Which of 9 films that contain zinc has a density of states near the Fermi level of 0.75 states/eV per atom, within 0.03 states/eV per atom? The density of states near the Fermi level is calculated with PBEsol in Quantum ESPRESSO, one candidate at a time. The table lists the mean nearest-neighbour distance of each candidate, as obtained in earlier calculations.

| candidate | crystal structure | film | mean nearest-neighbour distance (Å) |
|---|---|---|---|
| MgZn2(10-10) | P6_3/mmc | 13.4 Å | 2.68 |
| Mg5Zn3Cu2O10(001) | – | 11 Å, Cu at the surface | 2.10 |
| Zr2ZnPt(110) | P4mm | 4.7 Å | 2.69 |
| Mg5Mn2Zn3O10(001) | – | 11 Å, Mn at the surface | 2.10 |
| Zr2ZnAl2Ni(010) | C2/m | 7.6 Å | 2.54 |
| ZnNi(110) | P4/mmm | 11.3 Å | 2.45 |
| Sc2ZnPb(110) | P4/mmm | 9.8 Å | 2.91 |
| Mn2ZnAl(110) | P4/mmm | 3.8 Å | 2.56 |
| Ti3ZnFe2(110) | – | 12 Å, Zn at the surface | 2.51 |

For films that contain zinc, earlier results link a larger mean nearest-neighbour distance mostly to a higher density of states near the Fermi level. The search uses this to choose candidates.

First candidate: Mn2ZnAl(110), giving 1.02 states/eV per atom. The result is too high, so ZnNi(110) follows, with a smaller mean nearest-neighbour distance of 2.45 Å. It yields 0.40 states/eV per atom. The last two results, joined by a straight line, reach the target at a mean nearest-neighbour distance of about 2.51 Å. Of the remaining crystals, Ti3ZnFe2(110) with 2.51 Å is closest. It gives 0.77 states/eV per atom. The value falls inside the tolerance, so the search stops with this crystal.